At which biaxial strain in the (001) plane does the in-plane stress of AlBN2 (Pca2_1) come to 8.80 GPa, within 2.00 GPa? This was determined from r2SCAN calculations performed in VASP. Runs are available at -3, -1.5, +1.5 and +3 % and at no other settings.

At -1.5 %, the initial run gave a value of -10.15 GPa. The value obtained so far was too low. Since more stretching needs more tensile stress, the next run used +3 %, which gave 16.16 GPa. From a linear estimate through the last two runs, the target should be reached at roughly +1.7 %. At +1.5 %, the closest accessible setting, the value was 8.78 GPa. The result is within the tolerance, and no further runs were needed. In total the search took three runs.